### Among crystals that contain niobium, a crystal with the wanted density

The density of 15 crystals that contain niobium is calculated one by one with PBEsol in VASP until one comes within 0.200 g/cm³ of 11.351 g/cm³. Each candidate's mean atomic mass is known beforehand and is shown in the following table.

```json
[
  {"candidate": "K2NbSbO6 (Fm-3m)", "mean atomic mass (u)": 38.89},
  {"candidate": "Ba3ZrNb2O9 (Cmmm)", "mean atomic mass (u)": 55.53},
  {"candidate": "NbWAsC (Pmma)", "mean atomic mass (u)": 90.92},
  {"candidate": "Ba2TiNbO6 (P-3m1)", "mean atomic mass (u)": 51.14},
  {"candidate": "NbInPt (half-Heusler)", "mean atomic mass (u)": 134.27},
  {"candidate": "Ta2NbP3 (P-62c)", "mean atomic mass (u)": 91.29},
  {"candidate": "TaNb2VN4 (R-3m)", "mean atomic mass (u)": 59.22},
  {"candidate": "HfNbN2 (P4/mmm)", "mean atomic mass (u)": 74.85},
  {"candidate": "Ti5NbN6 (P-3m1)", "mean atomic mass (u)": 34.69},
  {"candidate": "HfNb2Mo3N6 (P-6m2)", "mean atomic mass (u)": 61.35},
  {"candidate": "Ta2Nb3P5 (C2/m)", "mean atomic mass (u)": 79.55},
  {"candidate": "TiNbN2 (P-6)", "mean atomic mass (u)": 42.20},
  {"candidate": "HfNbSi (P3m1)", "mean atomic mass (u)": 99.83},
  {"candidate": "NbSi5SnC5 (Pm)", "mean atomic mass (u)": 34.34},
  {"candidate": "HfTiNb4Mn2P4 (Pm)", "mean atomic mass (u)": 69.31}
]
```

In earlier results for crystals that contain niobium, a higher density is mostly found together with a higher mean atomic mass. This helps in picking the next candidate.

The first result is that of NbSi5SnC5: 4.207 g/cm³. This is too low, so a crystal with a higher mean atomic mass is next: NbInPt, whose mean atomic mass is 134.27 u. It gives 11.243 g/cm³. The search ends here, as this crystal is the one that was looked for.